We want the strain along [001] under uniaxial stress at which BaTe (rock salt) has a density of 5.15 g/cm³, to within 0.01 g/cm³, and we find it with PBEsol calculations in Quantum ESPRESSO. Runs are possible at 0, +1.2, +2.4 and +3.6 %, and at no other settings.

A first calculation at 0 % yields 5.24 g/cm³.

With the current value too high, we can use a simple physical fact. Stretching a crystal usually lowers its density. Following this, the search moves to +1.2 % and obtains 5.19 g/cm³.

The last two runs, joined by a straight line, reach the target at roughly +2.2 %. So the next run is at +2.4 %, the nearest setting available, giving 5.15 g/cm³.

This meets the target of 5.15 g/cm³ within the tolerance, so no further runs are needed. In all, the search took three runs.